For TiNbAl3IrRu4 (Amm2), the biaxial strain in the (100) plane is varied until the mean nearest-neighbour distance reaches 2.5531 Å within 0.0009 Å. Each run is an r2SCAN calculation in VASP 6.6.1. Results are available for -2.25, -1.5, -0.75 and 0 %, and nowhere in between.

The search opens with a run at 0 %, which gives 2.5660 Å.

So far the result is too high, and stretching a crystal usually moves its atoms apart. This points to -0.75 % as the next setting. It gives 2.5586 Å.

A straight line through the last two runs reaches the target at about -1.31 %. The nearest available setting is -1.5 %, which gives 2.5526 Å.

With the target of 2.5531 Å met within the tolerance, the search ends.